**Which of the crystals of space group R3m that contain phosphorus has the wanted minimum direct gap**

The aim was to find, among 8 crystals of space group R3m that contain phosphorus, one whose minimum direct gap is 1.0 eV to within 0.1 eV, calculating candidates one after another with PBE+D3 in Quantum ESPRESSO. The geometries used here come from earlier relaxations with PBEsol.

The table gives the known mean atomic mass of every candidate.

| candidate | mean atomic mass (u) |
|---|---|
| In5As2P3 | 81.7 |
| AlInP2 | 50.9 |
| Al2AsP | 40.0 |
| Ga2AsP | 61.3 |
| Al3In4As4P3 | 66.6 |
| GaInP2 | 61.6 |
| GaAlP2 | 39.7 |
| AlBP2 | 24.9 |

In earlier results for crystals of space group R3m that contain phosphorus, the minimum direct gap was mostly smaller where the mean atomic mass was higher. The search uses this as a guide.

The search began with AlInP2, with a result of 1.6 eV. Too high, so a higher mean atomic mass was needed next. GaInP2, with a mean atomic mass of 61.6 u, yields 0.7 eV. A straight line through the last two results puts the target at a mean atomic mass of about 58.0 u. Of the remaining candidates, Ga2AsP (61.3 u) comes nearest, and it gives 1.0 eV. This is within the tolerance, so the crystal sought has been found after three runs.